### Finding the biaxial strain in the (010) plane that gives Sc3Ir2RuP3 (Amm2) a chosen volume per atom

The task is to find the biaxial strain in the (010) plane at which the volume per atom of Sc3Ir2RuP3 (Amm2) reaches 14.819 Å³, within 0.040 Å³. We answer this with PBEsol calculations in GPAW. Calculations are available only at the following settings: -2, -1, 0, +1 and +2 %.

A first run at 0 % yields 14.733 Å³. The current value is too low. Since stretching a crystal usually gives it more volume, the next setting has to lie on the side that corrects this, which is +2 %. It gives 15.124 Å³. Since the results at 0 % and +2 % bracket the target, we try +1 %, which lies between them, and get 14.927 Å³. The search ends without a setting inside the tolerance. The target of 14.819 Å³ falls between the results of 0 % and +1 %, two neighbouring settings, but neither lands close enough. The better of them is 0 %, at 14.733 Å³. Linear interpolation between the two results gives about +0.4 % for the target.